We want the biaxial strain in the (0001) plane at which GeBi3SbTe7 (P3m1) has a density of 6.95 g/cm³, to within 0.01 g/cm³. The runs use rVV10 in the unnamed plane-wave code. The available settings are -2.25, -1.5, -0.75 and 0 %. There are no runs at any other setting.

Starting point: -2.25 %, which gives 7.05 g/cm³.

The value so far is too high. Since stretching a crystal usually lowers its density, the next setting to try is -0.75 %, on the side that this points to. It gives 6.95 g/cm³. That is within the tolerance, so the search stops here.